### A target volume per atom among crystals that contain arsenic

We search among 11 crystals that contain arsenic for one with a volume per atom of 12.17 Å³ within 0.50 Å³, computing one candidate at a time with rev-vdW-DF2 in VASP 6.6.1. The following table gives the known mean atomic mass of each candidate:

```
candidate	structure	mean atomic mass (u)
InBAsN	Amm2	53.64
AsP2H5O10	P-1	16.77
CrNiAs2Se6	C2	73.44
GaBAsN	P3m1	42.37
CdGeAs2	I-42d	83.72
BAs	P-6m2	42.87
AlB4AsN4	Cm	20.12
GeSn3AsS2Cl	Pm	75.41
MnBeAsCl	Cm	43.58
Sn2AsF	Pmn2_1	82.83
Al3B5As8	Pmm2	45.90
```

Earlier results indicate that, among crystals that contain arsenic, the volume per atom is mostly larger when the mean atomic mass is higher. We let this guide the search.

We begin with GeSn3AsS2Cl and find 25.00 Å³. To lower the result, we pick AlB4AsN4, whose mean atomic mass is lower at 20.12 u. The calculation gives 11.97 Å³. The value meets the target of 12.17 Å³ within the tolerance, so this crystal is the one we want.